Which of 10 films that contain gallium has an ionisation energy of 4.983 eV, within 0.040 eV? This was determined by calculating the ionisation energy of one candidate at a time in VASP 6.6.1 with PBE.

The following table lists the previously calculated mean nearest-neighbour distance of each candidate.

| candidate | crystal structure | film | mean nearest-neighbour distance (Å) |
|---|---|---|---|
| CaGa2Sb2(11-20) | R-3m | 4.4 Å | 2.682 |
| AlGaTlP3(010) | Imm2 | 6.0 Å | 2.422 |
| Al2Ga2AsP3(11-20) | R3m | 3.9 Å | 2.323 |
| GaIn2N3(100) | I-4m2 | 3.4 Å | 1.966 |
| Sc4Al3Ga2N9(10-10) | – | 8 Å, Ga at the surface | 1.965 |
| Ga6As5P(010) | Cm | 12.1 Å | 2.435 |
| GaInSbAs(11-20) | P3m1 | 4.4 Å | 2.548 |
| Ga3AlN4(010) | Cm | 6.4 Å | 1.871 |
| Ga5SbAs4(11-20) | R3m | 6.2 Å | 2.500 |
| MgAlGaO4(11-20) | R3m | 6.3 Å | 1.867 |

The choice was guided by a trend seen in earlier results for films that contain gallium: a larger mean nearest-neighbour distance mostly comes with a lower ionisation energy. The search begins with MgAlGaO4(11-20). Its ionisation energy comes out as 6.128 eV. Too high a value is obtained, so the search moves to a larger mean nearest-neighbour distance. GaInSbAs(11-20), at 2.548 Å, gives 5.190 eV. The value is too high. A candidate with a larger mean nearest-neighbour distance, CaGa2Sb2(11-20) at 2.682 Å, was calculated next and yields 4.276 eV. The search is concluded without a match. Based on the results so far and the selection rule used, the sought crystal should have a mean nearest-neighbour distance between 2.548 Å and 2.682 Å, but none of the untried candidates falls in that range. The closest result, 5.190 eV, was obtained for GaInSbAs(11-20).